Goal: one of 17 crystals that contain arsenic with a volume per atom of 24.98 Å³, within 0.60 Å³. Candidates are calculated singly with SG4 in VASP 6.6.1. The table below lists the mean atomic mass of each candidate, which is already known.

| candidate | structure | mean atomic mass (u) |
|---|---|---|
| AlAs | Cmcm | 51 |
| GaAs | rock salt | 72 |
| Al6As5N | P31m | 46 |
| MgGa2SiAs4 | I-4 | 61 |
| AlInAsP | R3m | 62 |
| AlTlAsP | R3m | 84 |
| Cd2Ge2AsP3 | C2 | 67 |
| AlGaSbAs | Pmm2 | 73 |
| B2SbAs | R3m | 55 |
| Al2In3AsP2N2 | Pm | 56 |
| Ga3In2As5 | Imm2 | 81 |
| AlAs | zinc blende | 51 |
| In2SbAs | Pmm2 | 107 |
| AlAs | wurtzite | 51 |
| B2AsN | P-4m2 | 28 |
| In2SbAs | P-4m2 | 107 |
| Bi5As3Te6 | Pm | 145 |

Among crystals that contain arsenic, a higher mean atomic mass has mostly gone with a larger volume per atom in earlier results, and this guides my choice. For AlInAsP, the first candidate, the volume per atom comes out as 23.95 Å³. That is too low, so I take a crystal with a higher mean atomic mass next: Cd2Ge2AsP3, whose mean atomic mass is 67 u. It gives 22.69 Å³. With Cd2Ge2AsP3 the result went the wrong way, which shows that the mean atomic mass is not the only factor. I carry on. Since we are below the target, we move to a higher mean atomic mass. Ga3In2As5, at 81 u, gives 24.68 Å³. This is the crystal I was looking for, so the search ends here.